**Which value of the strain along [001] under uniaxial stress gives Zr2Ti3N5 (C2/m) the required transverse strain**

Here is a search problem. For Zr2Ti3N5 (C2/m), at which strain along [001] under uniaxial stress does the transverse strain come to -0.621 % within 0.070 %? The runs use PBE in VASP. Keep in mind that results can be obtained for -2.4, -1.2, +1.2 and +2.4 % only, so those are the settings we can check.

Run one is at +1.2 % and yields -0.319 %.

The value so far is too high. Since a crystal that is stretched in one direction usually shrinks across it, the next setting should be +2.4 %. It gives -0.621 %.

That is within the tolerance of the target, so no further runs are needed.